### Searching crystals of space group Amm2 that contain oxygen for a set volume per atom

We searched 11 crystals of space group Amm2 that contain oxygen for a volume per atom of 16.14 Å³ within 0.30 Å³, running PBE in VASP 6.6.1 on one candidate at a time. The mean atomic mass was already known for each candidate and is listed below.

```
candidate  mean atomic mass (u)
Be2H3O                     6.17
BaTiO3                    46.64
SrHf2O5                   65.57
NbSiO4                    30.83
BeCdO2                    38.36
Ta2NbO4                   74.11
GaInO2                    54.14
Na3MgBiO4                 40.69
SnBi2O5                   77.08
Ta2PbO3                  102.85
MgO                       20.15
```

In earlier results for crystals of space group Amm2 that contain oxygen, the volume per atom was mostly larger when the mean atomic mass was higher. The candidates were chosen with this in mind. The first candidate was SrHf2O5, with a volume per atom of 13.89 Å³. The value fell short of the target, so we moved to a higher mean atomic mass and took SnBi2O5 (77.08 u), which gave 29.59 Å³. From a straight line through the two latest results, the target lay near a mean atomic mass of 67.22 u. We took Ta2NbO4, at 74.11 u, and obtained 16.03 Å³. This was the crystal being looked for, and the search ended there.